**Search among crystals that contain cobalt for a given transverse speed of sound**

To find which of 14 crystals that contain cobalt has a transverse speed of sound of 2.79 km/s within 0.04 km/s, I calculated the candidates one by one using LAMMPS at the EAM level.

The following table gives the known mean atomic mass for every candidate.

```
candidate     structure  mean atomic mass (u)
Co9Ni2Pt         P4/mmm                 70.24
Fe3Co3Ni4Pd2         Cm                 66.00
Fe2CoPt            Pmmm                 91.43
Ta8Co            I4/mmm                167.39
Co5Ni2Cu           P3m1                 59.45
Co5CuPt2           P3m1                 93.55
Fe7Co              C2/m                 56.23
Fe6Co5Ni           Cmmm                 57.37
CoCu               Cmmm                 61.24
FeCo          CsCl type                 57.39
FeCo2Pd2           C2/m                 77.31
FeCo2Ni4Pd        P-4m2                 64.36
Co3Pd2            P-3m1                 77.93
FeCoPd             P3m1                 73.73
```

Earlier results show a tendency among crystals that contain cobalt: a higher mean atomic mass mostly goes with a lower transverse speed of sound. This served as a guide for the choice.

A first calculation for Co3Pd2 gave 2.42 km/s. This is too low, so I turned to a crystal with a lower mean atomic mass: Fe7Co, whose mean atomic mass is 56.23 u. It gave 3.12 km/s. A straight line through the last two results put the target at a mean atomic mass of about 66.46 u. Of the remaining candidates, Fe3Co3Ni4Pd2 came nearest (66.00 u) and gave 2.36 km/s. From the last two results, a linear estimate pointed to a mean atomic mass of about 60.47 u. Among the remaining candidates, CoCu was closest, with 61.24 u, and its result was 2.62 km/s. To bring the value up, I chose Fe6Co5Ni, whose mean atomic mass is lower at 57.37 u. Its result was 2.76 km/s. That places the crystal within the tolerance, and the search among the candidates ended there.